# Density of CaF2 (Pnma) and the share of F replaced by Cl required for a given value

The density of CaF2 (Pnma) is to be brought to 3.54 g/cm³, within 0.04 g/cm³, by adjusting the share of F replaced by Cl. Each run is an r2SCAN calculation in the unnamed plane-wave code. Calculations are available at the following settings only: 0, 12.5, 62.5, 75 and 100 %.

A first run at 75 % gives 2.67 g/cm³. With the value too low and only one run available, the direction is unknown, and a second run at 12.5 % returns 2.97 g/cm³. The change was in the right direction but too small, and 0 %, further along, is tried next, giving 3.52 g/cm³. The result meets the target within the tolerance, and the search stops here, after three runs.